**Which biaxial strain in the (001) plane yields the wanted minimum direct gap for Mo4SeS7 (Pm)**

Task: find the biaxial strain in the (001) plane at which the minimum direct gap of Mo4SeS7 (Pm) reaches 1.084 eV, within 0.020 eV. Calculations with LDA in PySCF answer this. Structures come from an earlier relaxation with PBE+D3(BJ). At -4.5, -3, -1.5 and 0 % a run is possible, and at no other setting.

At -1.5 %, the first result is 1.211 eV.

Above target. A second run at -3 % is needed to see the direction, and it gives 1.098 eV. Here the search ends, since the result is within the tolerance.